### Identifying a crystal of specified elastic constant C13 among crystals of space group R-3m that contain tellurium

Which of 12 crystals of space group R-3m that contain tellurium has an elastic constant C13 of 18.58 GPa, to within 1.00 GPa? To answer this, candidates are calculated one after another with SevenNet-0 in SevenNet. The candidates and their mean nearest-neighbour distance, as known from earlier calculations, are given in the table below.

```
candidate  mean nearest-neighbour distance (Å)
NaCrTe2                                   2.90
YbPbTe2                                   3.21
NaBiTe2                                   3.20
In2TeN                                    2.65
MnCuTe2                                   2.78
In2TeO                                    2.67
Pb2TeO                                    2.87
YScTe2                                    2.97
Ca2TeO                                    2.74
LiBiTe2                                   3.07
KBiTe2                                    3.29
In2PTe                                    2.90
```

Since earlier results for crystals of space group R-3m that contain tellurium show a lower elastic constant C13 mostly where the mean nearest-neighbour distance is larger, the candidates are chosen with this in view.

The search begins with YbPbTe2, which gives 23.54 GPa.

The value is above the target. A larger mean nearest-neighbour distance is therefore sought, and KBiTe2 (3.29 Å) is calculated next, giving 18.01 GPa.

Accordingly, this is the crystal sought, and the search is concluded.